Using PBE+D3(BJ) in Quantum ESPRESSO, we calculate the band gap of 11 crystals of space group R3m one after another until one reaches 0.78 eV within 0.09 eV. All crystal structures are relaxed beforehand with PBEsol. The table below lists the mean atomic mass of each candidate, which is known beforehand.

| candidate | mean atomic mass (u) |
|---|---|
| HgCdTe2 | 142.05 |
| Cs4NaLiGa2Cl12 | 56.32 |
| AlGaIn2Sb4 | 101.67 |
| KIO3 | 42.80 |
| HgCdSe2 | 117.74 |
| AlGaSbAs | 73.35 |
| HgZnTe2 | 130.29 |
| Ga4As3P | 66.83 |
| Al4As3P | 45.46 |
| Zn4CdS5 | 53.42 |
| SiC | 20.05 |

In earlier results for crystals of space group R3m, the band gap is mostly smaller where the mean atomic mass is higher. This guides which candidate we examine next.

The search begins with KIO3, which yields 2.20 eV. Being above the target, this points to a crystal with a higher mean atomic mass, and AlGaIn2Sb4, at 101.67 u, yields 0.00 eV. The last two results place the target at a mean atomic mass of about 80.80 u on a straight line. Nearest among the remaining crystals is AlGaSbAs (73.35 u), which gave 0.41 eV. A linear estimate from the last two points suggests a mean atomic mass near 47.79 u. The closest remaining candidate is Al4As3P, at 45.46 u, giving 1.38 eV. The straight line through the last two results meets the target at a mean atomic mass of about 62.71 u, so Ga4As3P, with 66.83 u, comes next. It gives 0.74 eV. This crystal therefore matches the target of 0.78 eV, and the search stops after five runs.